The aim of this part of the work was to locate the biaxial strain in the (0001) plane for which the volume per atom of Ge2As2Te5 (P-3m1) equals 26.9 Å³ within a tolerance of 0.1 Å³. The calculations were carried out with rev-vdW-DF2 in Quantum ESPRESSO. Since runs are possible only at -3, -2, -1 and 0 %, the answer is restricted to these values.

The first calculation, at 0 %, gives 27.6 Å³. It is known that stretching a crystal usually gives it more volume. As the current result was too high, this pointed to -2 % as the next setting, and the run there gave 27.2 Å³.

A straight line through the last two results reaches the target at about -3.5 %. The nearest available setting is -3 %, which gives 26.9 Å³. This is close enough to the target of 26.9 Å³ to fall within the tolerance, which ended the search.